Share of Ge replaced by C as a control on the volume per atom of SiGe2Sn (P-4m2)

We ask at which share of Ge replaced by C the volume per atom of SiGe2Sn (P-4m2) reaches 17.1 Å³, within 0.5 Å³, and answer this with calculations using MACE-MPA-0 in MACE. We restrict the runs to 0, 25, 50, 75 and 100 %, and no intermediate settings are computed.

A first run at 50 % returns 18.1 Å³. This is too high, and a single run does not show which way to go, so a second run follows at 0 %. It gives 25.0 Å³. The direction of the last step is wrong. A run at 100 %, on the opposite side, gives 13.3 Å³. Drawing a straight line through the two latest results puts the target near 68 %. At 75 %, the closest setting on offer, the result is 15.7 Å³. Neither 50 % nor 75 % brings the result within the tolerance, although the target of 17.1 Å³ lies between their values. The search therefore reports 50 % as the closest, with 18.1 Å³, and estimates from a straight line between the two that the target lies at about 60 %.

The next table sets out each of these runs in the order in which they were performed.

| share replaced (%) | volume per atom (Å³) |
|---|---|
| 50 | 18.1 |
| 0 | 25.0 |
| 100 | 13.3 |
| 75 | 15.7 |